## Adjusting strain along [1-100] under uniaxial stress to reach a chosen uniaxial stress in GeTe (R3m)

Goal for GeTe (R3m): find the strain along [1-100] under uniaxial stress that gives a uniaxial stress of -0.399 GPa, to within 0.070 GPa. Runs are done in the unnamed code at the HSE06 level. Runs can be done only at -1, -0.5, +0.5 and +1 %.

At +0.5 % the result is 0.336 GPa. So far the value is too high. Known from physics: more stretching needs more tensile stress. Next run uses -1 % and gives -0.709 GPa. Drawing a straight line through the two latest results points to roughly -0.56 %. At -0.5 %, the nearest setting, the value is -0.355 GPa. That is within the tolerance of the target, so the search stops here.